Setting the transverse strain of Lu2Si2O7 (C2/m) by varying the strain along [100] under uniaxial stress

We determine the strain along [100] under uniaxial stress at which Lu2Si2O7 (C2/m) has a transverse strain of 0.4 %. The tolerance is 0.1 %. Calculations use PBEsol as implemented in GPAW 26.7.0. Calculations are available only at -2.4, -1.2, +1.2 and +2.4 %.

The first run, at +2.4 %, gives -0.8 %.

The result to date is too low. The next step follows from the fact that a crystal that is stretched in one direction usually shrinks across it. Setting -1.2 % gives 0.4 %.

This agrees with the target within the tolerance, and the search ends.